The question addressed here is at which biaxial strain in the (110) plane the strain normal to the plane of TiS2 (Fd-3m) comes to -0.467 %, allowing a deviation of 0.100 %. Calculations with GFN1-xTB, run in tblite 0.8.0, are used to answer it. Calculations in this data set can be run only at -2, -1, +1 and +2 %, and no intermediate settings are available.

A first calculation at +2 % returns -1.046 %. The value so far was too low, and since a crystal that is stretched in a plane usually gets thinner across it, the search moved to +1 %, which gave -0.508 %. As this lies within the tolerance of the target, the search ended at this point.